Picking one of the crystals of the NiAs type by its minimum optical phonon frequency

Task: which of 10 crystals of the NiAs type has a minimum optical phonon frequency of 245.6 cm⁻¹, within 5.0 cm⁻¹? We calculate the minimum optical phonon frequency with PBE in CP2K 2026.2, one candidate at a time.

Earlier calculations provide one more number per candidate, the mean nearest-neighbour distance. See the table.

| candidate | mean nearest-neighbour distance (Å) |
|---|---|
| MoN | 2.187 |
| NiS | 2.379 |
| ScTe | 2.951 |
| PtBi | 2.857 |
| NiAs | 2.464 |
| NbAs | 2.644 |
| ZnAu | 2.696 |
| VN | 2.070 |
| FePd | 2.689 |
| NbP | 2.545 |

Earlier results for crystals of the NiAs type show a pattern. Those with a larger mean nearest-neighbour distance mostly have a lower minimum optical phonon frequency. This guides our choice.

The search begins with NbP, which gives 151.9 cm⁻¹. This is too low. So we pick a crystal with a smaller mean nearest-neighbour distance: VN, with 2.070 Å. It gives 242.9 cm⁻¹. The search ends here, after two runs. This is the crystal we looked for.